### Screening crystals of three elements by bulk modulus

Search among 12 crystals of three elements for a bulk modulus of 54 GPa within 10 GPa, calculating one candidate at a time with r2SCAN in the unnamed plane-wave code.

Mean nearest-neighbour distance for each candidate, from earlier calculations:

```
candidate  structure  mean nearest-neighbour distance (Å)
NbVC2          P-6m2                                2.076
NbWSi4          C2/m                                2.635
Ta2MoN3        P-6m2                                2.207
Al3As2P        I-4m2                                2.421
Ti2N2O        Cmc2_1                                1.847
TaNbN2         P-3m1                                2.221
AlInP2         P-4m2                                2.427
Al4Ni3Ru      P4/mmm                                2.499
Sc3InN4        Pm-3m                                2.272
NaBiSe2         R-3m                                2.977
AlBP2          P-4m2                                2.122
TiNb3O8         Cmmm                                1.986
```

The choice is guided by earlier results for crystals of three elements: where the mean nearest-neighbour distance is larger, the bulk modulus is mostly lower.

Start with Sc3InN4. Its bulk modulus is 206 GPa. To bring the result down, NbWSi4 was tried, having a larger mean nearest-neighbour distance of 2.635 Å. It gives 204 GPa. This is too high, so a crystal with a larger mean nearest-neighbour distance is taken next: NaBiSe2, whose mean nearest-neighbour distance is 2.977 Å. It gives 38 GPa. The search stops here. Judging by the results so far and the rule that guided the search, the wanted crystal has a mean nearest-neighbour distance between 2.635 Å and 2.977 Å. None of the candidates not yet tried is in that range. The closest so far is NaBiSe2, with 38 GPa.